The thickness of a film with (0001) faces is sought at which the ionisation energy of GeO2 (P3_121) comes to 8.155 eV (tolerance 0.007 eV). Method: PBE in GPAW. The search is restricted to the settings 5.8, 7.7, 9.6 and 11.6 Å.

Start at 7.7 Å, which gives 8.211 eV. The value exceeds the target. A second run at 5.8 Å, to find the direction, gives 8.158 eV. This is within the tolerance of the target, so the search ends.